This page records a search among 10 crystals of space group P4/mmm that contain oxygen for an effective hole mass of 0.79 mₑ, within 0.03 mₑ. Each candidate is calculated in turn with PBEsol in Quantum ESPRESSO 7.5.

The minimum direct gap of each candidate, known from earlier calculations, is listed in the table below.

| candidate | minimum direct gap (eV) |
|---|---|
| SrTiSnPbO6 | 2.37 |
| Ba2ScTaO6 | 1.20 |
| NbInPb2O6 | 1.69 |
| Ca2SO | 2.19 |
| MgZrAl2O6 | 2.67 |
| NbGaPb2O6 | 1.14 |
| SrZrAl2O6 | 2.33 |
| Hf3SnPb2O9 | 2.09 |
| NbAlPb2O6 | 0.84 |
| LaYAl2O6 | 3.23 |

Among crystals of space group P4/mmm that contain oxygen, a larger minimum direct gap has mostly been found together with a larger effective hole mass in earlier results. The choice of the next candidate was guided by this.

For MgZrAl2O6, the first candidate, an effective hole mass of 0.87 mₑ is calculated.

Since the value is too high, a smaller minimum direct gap is looked for. SrTiSnPbO6 (2.37 eV) is chosen and gives 1.22 mₑ.

For SrTiSnPbO6, the value moved away from the target, contrary to the rule of thumb. The minimum direct gap is therefore not the only factor, and the search goes on. Since the value is too high, a smaller minimum direct gap is looked for. NbInPb2O6 (1.69 eV) is chosen and gives 0.65 mₑ.

The linear estimate from the last two results is a minimum direct gap of about 1.86 eV. The remaining candidate nearest to that is Hf3SnPb2O9, at 2.09 eV, and it gave 0.45 mₑ.

The result for Hf3SnPb2O9 moved away from the target, against the rule of thumb, so the minimum direct gap is not all that counts. The search is continued. With the result below the target, SrZrAl2O6 is calculated next, as its minimum direct gap of 2.33 eV is larger. This yields 0.78 mₑ.

Since the result lies within the tolerance of the target, the search among the crystals is ended here, after five runs.